Finding which of the 12 crystals of space group R-3m that contain silicon has a net spin moment per atom of 1.153 μB, within 0.050 μB, meant calculating the candidates one after the other, which I did with PBE in VASP. The table below lists the volume per atom of each candidate, taken from earlier calculations.

```
candidate,volume per atom (Å³)
LiNi6Si4,11.6
InFe2Co4Si,12.3
ZnFe3Si6,13.9
Mn4AlCo8Si3,11.2
Mn4Ga3Co8Si,11.5
Y4Fe3Rh6Si5,15.8
Mn6ZnSi4,12.4
K4Ni7Si2,19.0
Fe2Co4SiSb,12.2
Y4Fe9Si3Ge2,15.1
LaFe12Si6,13.3
Ni3AuSi6,14.0
```

Among crystals of space group R-3m that contain silicon, a larger volume per atom has mostly gone with a smaller net spin moment per atom in earlier results, which helped decide which candidate to try.

To begin with I took Y4Fe3Rh6Si5, which gave 0.135 μB. To bring the value up, the next candidate needed a smaller volume per atom, so I took LiNi6Si4 (11.6 Å³), which gave 0.000 μB. The result for LiNi6Si4 moved away from the target, against the rule of thumb, so the volume per atom is clearly not all that counts. I carried on with the search from there. Being too low, the result pointed to a crystal with a smaller volume per atom. That was Mn4AlCo8Si3, at 11.2 Å³, with a result of 1.188 μB. That makes this crystal the one being looked for, and the search stops here.